## Locating a chosen minimum direct gap among crystals that contain aluminium

This section searches 10 crystals that contain aluminium for a crystal with a minimum direct gap of 2.246 eV, to within 0.100 eV. Each candidate in turn is calculated in ABINIT with PBE.

For every candidate the mean atomic mass is known in advance. The values are given below.

<table>
<tr><th>candidate</th><th>mean atomic mass (u)</th></tr>
<tr><td>Y4Sc2AlInN8 (Pm)</td><td>43.71</td></tr>
<tr><td>Al4SbP3 (R3m)</td><td>40.33</td></tr>
<tr><td>Al2O3 (R3m)</td><td>20.39</td></tr>
<tr><td>Al4C3 (R-3m)</td><td>20.57</td></tr>
<tr><td>AlInO3 (R-3c)</td><td>37.96</td></tr>
<tr><td>AlGa2N3 (Cc)</td><td>34.74</td></tr>
<tr><td>GaAlN2 (Pm)</td><td>31.18</td></tr>
<tr><td>Al5InN6 (R3)</td><td>27.81</td></tr>
<tr><td>LiAlO2 (P4_12_12)</td><td>16.48</td></tr>
<tr><td>GaAlN2 (Cm)</td><td>31.18</td></tr>
</table>

For crystals that contain aluminium, earlier results link a higher mean atomic mass to a smaller minimum direct gap in most cases. The choice of the next candidate follows this rule. For Al4SbP3, the first candidate, the calculation gives 0.628 eV. Since the value falls short of the target, the search moves to Al5InN6, whose mean atomic mass of 27.81 u is lower. Its result is 2.840 eV. With the last value too high, GaAlN2 (Pm) is taken next, as its mean atomic mass (31.18 u) is higher. The calculation yields 2.796 eV. Since the value exceeds the target, the search moves to AlGa2N3, whose mean atomic mass of 34.74 u is higher. Its result is 2.304 eV. This crystal is the one sought, and the search ends after four runs.